For 10 point defects in crystals that contain carbon, the defect formation energy is calculated successively with PBEsol in VASP until one is found with a value of 6.9 eV, within 0.2 eV. The outward shifts of the neighbours of the candidates are known from previous calculations and are given below.

\begin{tabular}{lrrr}
\hline
candidate & crystal structure & defect & mean outward shift of neighbours (Å) \\
\hline
LiC6 & P6/mmm & Li vacancy, cell of 41 atoms & -0.024 \\
MoSiC2 & R3m & C-on-Mo antisite, cell of 28 atoms & -0.222 \\
TiAlWC & P-6m2 & Al vacancy (next to 6 Al and 6 W), cell of 31 atoms & -0.011 \\
TiTaC2 & R-3m & Ti vacancy, cell of 27 atoms & 0.061 \\
Si3SnC4 & Cm & Si vacancy (site 3 of 3), cell of 31 atoms & 0.474 \\
Si4Ge3C & R3m & C-on-Si antisite (site 2 of 4), cell of 32 atoms & -0.264 \\
MoSi4C5 & R3m & C vacancy (site 4 of 5), cell of 39 atoms & 0.047 \\
ZrTi3C3N & R3m & Ti vacancy (site 3 of 3), cell of 31 atoms & 0.081 \\
C & I4\_1/amd & C vacancy, −1\% biaxial strain in the (001) plane, cell of 31 atoms & 0.101 \\
Si5PbC6 & Cm & C vacancy (site 5 of 6), cell of 23 atoms & 0.074 \\
\hline
\end{tabular}

The choice of candidates rests on earlier findings for point defects in crystals that contain carbon, according to which their outward shifts of the neighbours and defect formation energies mostly increase together. The first candidate is the Li vacancy in LiC6, and its defect formation energy comes out at 0.3 eV. Since the value falls short of the target, the search turns to a crystal with a larger outward shift of the neighbours, namely the Si vacancy in Si3SnC4 (0.474 Å). The result is 7.0 eV. Accordingly, this is the crystal sought, and no further candidates need to be examined.